## Finding a crystal with the right density among crystals of space group P-6m2

Among 12 crystals of space group P-6m2, which one has a density of 4.72 g/cm³, within 0.30 g/cm³? We calculate the density one candidate at a time with PBE in CP2K.

Here is the mean atomic mass for each candidate, known before we start:

| candidate | mean atomic mass (u) |
|---|---|
| Pt2SeS | 125 |
| AgAu2Sn | 155 |
| Al2GaInO6 | 33 |
| AlW2N3 | 73 |
| HfTa5N6 | 97 |
| Ti2MoSiC2 | 41 |
| BaV2PbSe6 | 92 |
| GaInN2 | 53 |
| Lu2GaInO6 | 63 |
| Li2HfMoO4 | 44 |
| Li2ZrMoO4 | 33 |
| InCuSn2 | 104 |

We lean on earlier results for crystals of space group P-6m2 here, which show that those with a higher mean atomic mass mostly also have a higher density.

Beginning with GaInN2, we get a density of 6.38 g/cm³. The result is too high, so a crystal with a lower mean atomic mass comes next: Al2GaInO6, with a mean atomic mass of 33 u. It gives 4.90 g/cm³. That matches the target of 4.72 g/cm³, so this is the crystal the search was after.